Question: at which pressure does the minimum direct gap of GaBN2 (R3m) reach 3.20 eV, within 0.01 eV? Calculations with MS2 in GPAW answer it. We can run at 0, 5, 10 and 20 GPa only.

A first run at 20 GPa yields 3.31 eV. Because the first run already sits at the end of the available range and its result is too high, the search continues on the one remaining side with 10 GPa, which yields 3.25 eV. A straight line through the two latest runs hits the target at about 1.7 GPa. At 0 GPa, the nearest available setting, the result is 3.14 eV. From the last two runs, a straight line points to about 5.5 GPa. Running at the nearest setting, 5 GPa, gives 3.20 eV. The result is within tolerance, which ends the search after four runs.

In order of execution, the runs described above were:

<table>
<tr><th>pressure (GPa)</th><th>minimum direct gap (eV)</th></tr>
<tr><td>20</td><td>3.31</td></tr>
<tr><td>10</td><td>3.25</td></tr>
<tr><td>0</td><td>3.14</td></tr>
<tr><td>5</td><td>3.20</td></tr>
</table>